### Search for the strain along [0001] under uniaxial stress that sets the minimum direct gap of ZnO (wurtzite)

This section searches for the strain along [0001] under uniaxial stress that gives ZnO (wurtzite) a minimum direct gap of 0.690 eV, with a tolerance of 0.004 eV. All runs use PBEsol, as implemented in FLEUR. Calculations are available only at -2, -1, 0, +1 and +2 %.

The search begins at 0 %, with a result of 0.711 eV. Being above the target, this result alone does not show which way to move. A run at +2 % gives 0.662 eV. A straight line through the last two runs reaches the target at about +0.9 %. The nearest available setting is +1 %, which gives 0.688 eV. This run is within the tolerance, and the search concludes after three runs.

Each run described above appears in the table below, in the order in which it was made.

```
strain (%)  minimum direct gap (eV)
0                             0.711
2                             0.662
1                             0.688
```